Here the search runs over 8 films with (10-10) faces, seeking a surface energy of 0.634 J/m² within 0.050 J/m². We compute one candidate at a time, with SevenNet-l3i5 in SevenNet.

The following table collects the mean nearest-neighbour distance of the candidates, as found in earlier calculations.

\begin{tabular}{lrrr}
\hline
candidate & crystal structure & film & mean nearest-neighbour distance (Å) \\
\hline
AlAs(10-10) & wurtzite & 7.0 Å & 2.42 \\
Lu(10-10) & hcp & 15.2 Å & 3.40 \\
TlMo3Te3(10-10) & P6\_3/m & 8.4 Å & 2.85 \\
Ti2GaC(10-10) & P6\_3/mmc & 7.9 Å & 2.24 \\
MgZnSe2(10-10) & P6\_3mc & 7.1 Å & 2.44 \\
MgO(10-10) & wurtzite & 11.5 Å & 1.95 \\
Sr(10-10) & hcp & 10.8 Å & 4.22 \\
TaNbN2(10-10) & P-3m1 & 10.1 Å & 2.10 \\
\hline
\end{tabular}

In earlier results for films with (10-10) faces, candidates with a larger mean nearest-neighbour distance have mostly had a lower surface energy, which points the search in a useful direction. Our first choice is MgZnSe2(10-10). Its surface energy is 0.441 J/m². That is too low, so next we take a crystal with a smaller mean nearest-neighbour distance: Ti2GaC(10-10), whose mean nearest-neighbour distance is 2.24 Å. It gives 2.085 J/m². Fitting a straight line to the last two results gives a mean nearest-neighbour distance of about 2.42 Å for the target. The best match left is AlAs(10-10), with 2.42 Å, and it gives 0.613 J/m². That matches 0.634 J/m² within the tolerance, so this crystal is the one sought, found after three runs.